The task is to find the strain along [100] under uniaxial stress at which TaVO5 (P2_1/m) has a mean nearest-neighbour distance of 1.7989 Å, within 0.0009 Å. I use PBEsol calculations in VASP for it. The available runs cover -1, -0.5, 0, +0.5 and +1 %, with nothing in between.

I start at 0 % and get 1.8038 Å.

Too high so far, and one point does not show which way to move. A second run at -0.5 % gives 1.8124 Å.

From the last two runs, a linear estimate gives about +0.28 %. The nearest available setting is +0.5 %, and there I get 1.7987 Å.

This meets the target 1.7989 Å within the tolerance, so no further runs are needed.

You can find every run from above in this table, kept in the order in which I made them.

\begin{tabular}{lr}
\hline
strain (\%) & mean nearest-neighbour distance (Å) \\
\hline
0 & 1.8038 \\
-0.5 & 1.8124 \\
0.5 & 1.7987 \\
\hline
\end{tabular}